**The density of crystals that contain selenium compared with a target value**

Among 14 crystals that contain selenium, the question is which has a density of 5.2 g/cm³, within 0.2 g/cm³. To answer it, candidates are calculated in turn with LDA in CP2K.

The following table gives the known mean atomic mass of every candidate.

| candidate | structure | mean atomic mass (u) |
|---|---|---|
| MgZn2CdSe2S2 | Cm | 61 |
| CdHg3Se4 | P-43m | 129 |
| Hg6Te5Se | P3m1 | 160 |
| GaInSe2 | P4/mmm | 86 |
| Hg6SeS5 | P3m1 | 120 |
| Mg5ZnSe6 | R3 | 55 |
| GaInTeSe | Ima2 | 98 |
| Mo4Te2SeS5 | Pm | 73 |
| Al8Se7S | P3m1 | 50 |
| In4SeS3 | Pm | 79 |
| In2TeSeS | R3m | 94 |
| ScSb3Te2Se4 | R3m | 98 |
| As2Se3 | C2/m | 77 |
| GeSnSe2S2 | Pm | 69 |

Earlier data on crystals that contain selenium show a tendency that helps here. Those with a higher mean atomic mass mostly also have a higher density, and the next candidate is chosen accordingly.

1. First calculated is In2TeSeS, and the result is 6.3 g/cm³.
2. That is too high, so the next candidate has a lower mean atomic mass: GeSnSe2S2, with 69 u. It gives 5.3 g/cm³.

This is close enough to 5.2 g/cm³, so this crystal is the answer to the search.